# Worked example: which biaxial strain in the (0001) plane yields the wanted volume per atom for Ga2In3Sb5 (R3m)

Problem: at which biaxial strain in the (0001) plane does the volume per atom of Ga2In3Sb5 (R3m) reach 31.60 Å³, within 0.09 Å³? We answer this with calculations using PBEsol in VASP 6.6.1. The allowed settings are -3, -2, -1 and 0 %, and no others.

The first run is at 0 %. It gives 32.23 Å³. We have a value that is too high. It is known that stretching a crystal usually gives it more volume. That points the search toward −1 %. With −1 % we obtain 31.77 Å³. The value moved toward the target without reaching it. So we go further, to −2 %. The result is 31.32 Å³. Look at the neighbouring settings −2 % and −1 %. Their results bracket 31.60 Å³. Both miss the tolerance. The best available choice is −1 %, at 31.77 Å³. Interpolating linearly gives an estimate of about −1.4 %.